# Screening crystals with the Heusler structure for a wanted density of states near the Fermi level

The question is which of 9 crystals with the Heusler structure reaches a density of states near the Fermi level of 0.334 states/eV per atom, to within 0.030 states/eV per atom. Each candidate is calculated in turn using AM05 in Elk. The crystal structures had been relaxed with PBEsol before these calculations. For every candidate, the mean atomic mass is known beforehand, as shown below.

| candidate | mean atomic mass (u) |
|---|---|
| AlNi2W | 82.05 |
| AlRu2Mo | 81.27 |
| ScAlPd2 | 71.19 |
| Li2CuBi | 71.60 |
| NbAlRu2 | 80.51 |
| Li2LaIn | 66.90 |
| AlRu2W | 103.24 |
| ScGaPd2 | 81.88 |
| ScInPd2 | 93.15 |

Among crystals with the Heusler structure, a higher mean atomic mass has mostly come with a higher density of states near the Fermi level in earlier results. The search used this to decide which candidate to try.

1. The first calculation, for ScInPd2, gives 0.497 states/eV per atom.
2. Because this is too high, we move to a lower mean atomic mass and calculate AlNi2W, whose mean atomic mass is 82.05 u. This gives 0.651 states/eV per atom.
3. Against the rule of thumb, AlNi2W gives a result further from the target. The mean atomic mass alone therefore does not decide the outcome, and the search goes on. Since the value is too high, the next candidate is Li2CuBi, with a lower mean atomic mass of 71.60 u. Its result is 0.335 states/eV per atom.

This crystal is therefore the one the search was looking for.